## Screening crystals of three elements for a target transverse speed of sound

To find which of 12 crystals of three elements came to a transverse speed of sound of 3.92 km/s, within 0.08 km/s, candidates were calculated singly in VASP with PBEsol.

Earlier calculations had given the mean nearest-neighbour distance for each candidate, listed in the table below.

| candidate | structure | mean nearest-neighbour distance (Å) |
|---|---|---|
| NaAuTe | P6_3/mmc | 2.916 |
| TiTaB2 | P4/mmm | 2.262 |
| MgSc3B8 | P6/mmm | 2.032 |
| Be4Te3Se | P-43m | 2.329 |
| K3SF | Pm-3m | 2.706 |
| ZnSnSb2 | I-42d | 2.676 |
| Sc3PbSe4 | Pm-3m | 2.803 |
| AlCoRu | I4mm | 2.494 |
| Na4HCl3 | Pm-3m | 2.752 |
| TiAl2Ru3 | P-3m1 | 2.576 |
| NaCdF3 | cubic perovskite | 2.365 |
| Al8RuOs3 | Immm | 2.595 |

The search was guided by a trend seen earlier for crystals of three elements: where the mean nearest-neighbour distance was larger, the transverse speed of sound was mostly lower.

For the first candidate, AlCoRu, the result was 3.54 km/s.

The result was too low, so a crystal with a smaller mean nearest-neighbour distance was taken next: NaCdF3, whose mean nearest-neighbour distance is 2.365 Å. It gave 2.20 km/s.

The result for NaCdF3 moved away from the target, against the rule of thumb, so the mean nearest-neighbour distance was not all that counted. A candidate with a smaller mean nearest-neighbour distance was needed because the result was too low. MgSc3B8, with 2.032 Å, gave 7.23 km/s.

Taking a linear estimate through the two latest results, the target corresponded to a mean nearest-neighbour distance of about 2.251 Å. TiTaB2 came nearest with 2.262 Å and gave 3.90 km/s.

As this crystal met the target of 3.92 km/s, it was taken as the result of the search.